## Finding a crystal with a required maximum zone-centre phonon frequency without LO shift among crystals of two elements

We wish to identify which of 15 crystals of two elements comes within 10 cm⁻¹ of a maximum zone-centre phonon frequency without LO shift of 267 cm⁻¹. Each candidate is calculated separately in SIESTA 5.4.2 with WC.

Before we begin, it is helpful to see the mean nearest-neighbour distance of each candidate. The values in the table come from earlier calculations.

| candidate | mean nearest-neighbour distance (Å) |
|---|---|
| InSb (zinc blende) | 2.84 |
| FePd3 (Pmmm) | 2.67 |
| SnTe (rock salt) | 3.17 |
| LuAl2 (cubic Laves) | 2.87 |
| GaAs (zinc blende) | 2.47 |
| TiO2 (rutile) | 1.95 |
| CsCl (rock salt) | 3.44 |
| Ni3Pd (Cu3Au type) | 2.54 |
| CuSn4 (Ccce) | 2.78 |
| LiGa (Fd-3m) | 2.68 |
| TiSi (Cmmm) | 2.62 |
| FeCo (CsCl type) | 2.44 |
| InSe (Pnnm) | 2.68 |
| NiMo (WC type) | 2.62 |
| CuAg3 (Cu3Au type) | 2.80 |

Earlier results for crystals of two elements show that those with a larger mean nearest-neighbour distance mostly have a lower maximum zone-centre phonon frequency without LO shift. We use this trend to guide our choice. A first calculation is made for SnTe. The result is 36 cm⁻¹. Because this is too low, the next run is for CuSn4, a crystal with a smaller mean nearest-neighbour distance (2.78 Å). It yields 168 cm⁻¹. A straight line through the last two results places the target at a mean nearest-neighbour distance of about 2.49 Å. Of the remaining candidates, GaAs comes nearest, with 2.47 Å, and it gives 267 cm⁻¹. Since the value lies within the tolerance, this is the crystal we set out to find. In total the search required three runs.